This search looks for a crystal among 13 films that contain molybdenum whose density of states near the Fermi level comes to 0.96 states/eV per atom, to within 0.03 states/eV per atom. Each is calculated in turn with PBE in Quantum ESPRESSO. Earlier calculations supply mean nearest-neighbour distance for all candidates, listed below.

| candidate | crystal structure | film | mean nearest-neighbour distance (Å) |
|---|---|---|---|
| ZrHf2MoC4(010) | C2/m | 6.5 Å | 2.1133 |
| TaWMo(11-20) | P3m1 | 9.1 Å | 2.6869 |
| FeMo2(001) | – | 13 Å, Mo at the surface | 2.5852 |
| Mo5As4(110) | I4/m | 20.5 Å | 2.5371 |
| MoSi2(001) | I4/mmm | 7.9 Å | 2.5374 |
| MoO2(001) | P4_2/mnm | 6.4 Å | 1.8718 |
| Ta2WMo2(100) | C2/m | 19.6 Å | 2.6972 |
| Zr2HfMoC4(010) | Cm | 8.1 Å | 2.1497 |
| NiMo(100) | P4/nmm | 11.0 Å | 2.4939 |
| ZrMoN2(11-20) | P-6m2 | 9.0 Å | 2.1168 |
| RuMo(11-20) | WC type | 5.5 Å | 2.5916 |
| Ni4ReMo(100) | C2/m | 7.6 Å | 2.5117 |
| W2MoSi5Ge(010) | Cm | 9.2 Å | 2.5411 |

Earlier results on films that contain molybdenum show a trend: where mean nearest-neighbour distance is larger, density of states near the Fermi level is mostly higher. Candidates are chosen with this in mind. The first crystal calculated is Ni4ReMo(100), with a density of states near the Fermi level of 1.09 states/eV per atom. The result is above target, so Zr2HfMoC4(010), with a smaller mean nearest-neighbour distance of 2.1497 Å, is next. It gives 0.34 states/eV per atom. From a linear estimate, the target lies at a mean nearest-neighbour distance of about 2.4490 Å. NiMo(100) has 2.4939 Å and yields 0.98 states/eV per atom. The result is close enough to 0.96 states/eV per atom, so this crystal is the one. Search finished.